## Identifying a crystal with a prescribed minimum optical phonon frequency among crystals of two elements

The aim is to identify which of 9 crystals of two elements has a minimum optical phonon frequency of 81.8 cm⁻¹, to within 4.0 cm⁻¹. The minimum optical phonon frequency is calculated with PET-OMat-S in UPET 0.3.1, one candidate at a time. Earlier calculations provide the bulk modulus for every candidate. These values are collected below.

| candidate | structure | bulk modulus (GPa) |
|---|---|---|
| Ag5Pd3 | I4/mmm | 113.46 |
| Fe3Ni | Cu3Au type | 106.86 |
| LiCu2 | CdI2 type | 84.84 |
| RhRu3 | P-6m2 | 282.08 |
| Cu3Ir | I4/mmm | 180.63 |
| Al6Sn | C2/m | 61.25 |
| Hg2Pd | P4/mmm | 62.07 |
| RuRe3 | P2_1/m | 321.99 |
| MnCr5 | Cmmm | 181.36 |

Among crystals of two elements, a higher bulk modulus has generally been found to accompany a higher minimum optical phonon frequency in earlier results. The selection of candidates is guided accordingly.

For Cu3Ir, the first crystal considered, the minimum optical phonon frequency comes out as 138.2 cm⁻¹.

The result is above the target, which points to a crystal with a lower bulk modulus. For Hg2Pd, with a bulk modulus of 62.07 GPa, the value obtained is 46.0 cm⁻¹.

A straight line through the last two results places the target at a bulk modulus of about 108.11 GPa. Of the remaining candidates, Fe3Ni comes nearest, with 106.86 GPa, and it gives 204.7 cm⁻¹.

To lower the result, a candidate with a lower bulk modulus is selected, namely LiCu2 (84.84 GPa). It yields 80.8 cm⁻¹.

This crystal is therefore the one that was sought, and the search ends after four runs.